To find out which pressure gives ScInO3 (R3c) a lattice parameter a of 5.3478 Å, within 0.0040 Å, we carry out a series of MACE-MPA-0+D3(BJ) calculations in MACE. Calculations are available only at the following settings: 0, 3, 6, 9 and 12 GPa.

We begin at 0 GPa and obtain 5.4387 Å. With the result too high, we can rely on a simple physical fact: pressure usually shortens the lattice parameters. The setting that this suggests next is 6 GPa, and it gives 5.3892 Å. A straight line through the last two runs reaches the target at about 11.0 GPa. The nearest available setting is 12 GPa, which gives 5.3501 Å. This is close enough to 5.3478 Å to end the search, which took three runs in total.

Each run mentioned above appears in the table that follows, listed in the sequence in which it was made.

| pressure (GPa) | a (Å) |
|---|---|
| 0 | 5.4387 |
| 6 | 5.3892 |
| 12 | 5.3501 |